Objective: the isotropic strain at which MnCl3 (ReO3 type) has a shortest interatomic distance of 2.360 Å, to within 0.006 Å. Method: PBE as implemented in the unnamed code. Calculations are available only at the following settings: -0.65, 0, +2.85 and +5.05 %.

The search starts at 0 %, giving 2.373 Å.
It is known that stretching the lattice lengthens the bonds. As the value so far is too high, the search moves to −0.65 %, which gives 2.358 Å.
As this is within tolerance of the target value, no further runs are needed.
Interpolation between runs gives exactly 2.360 Å at about −0.563 %.